Here we search 13 crystals that contain sodium for a bulk modulus of 44.17 GPa, allowing 4.00 GPa. The calculations use PBEsol in Quantum ESPRESSO and treat one candidate at a time. Before starting, it helps to recall the mean nearest-neighbour distance of the candidates, known from earlier calculations:

| candidate | structure | mean nearest-neighbour distance (Å) |
|---|---|---|
| Na4IF3 | Pm-3m | 2.710 |
| Na4ICl3 | Pm-3m | 2.936 |
| NaTaO2 | P6_3/mmc | 2.187 |
| Na2HgO2 | I4/mmm | 2.119 |
| KNa | CsCl type | 4.055 |
| Na4Cl3F | Pm-3m | 2.723 |
| NaSbN2 | R-3m | 2.253 |
| NaScS2 | R-3m | 2.641 |
| NaLi2F3 | Immm | 2.020 |
| KNa3F4 | Pm-3m | 2.437 |
| Cs3NaI4 | Pm-3m | 3.724 |
| Na4IBr3 | Pm-3m | 3.037 |
| NaYO2 | R-3m | 2.337 |

Earlier results for crystals that contain sodium show that those with a larger mean nearest-neighbour distance mostly have a lower bulk modulus. We use this to guide the choice of candidates.

We start the search with Cs3NaI4 and obtain 10.90 GPa.

We are below the target, and a crystal with a smaller mean nearest-neighbour distance comes next: Na4IBr3, at 3.037 Å. Its result is 19.93 GPa.

This is too low, so we turn to a crystal with a smaller mean nearest-neighbour distance: Na4IF3, whose mean nearest-neighbour distance is 2.710 Å. It gives 26.77 GPa.

Since the value is too low, the next candidate should have a smaller mean nearest-neighbour distance. We take KNa3F4, with 2.437 Å, which gives 42.55 GPa.

That matches the target of 44.17 GPa, so this is the crystal we wanted, and the search is complete after four runs.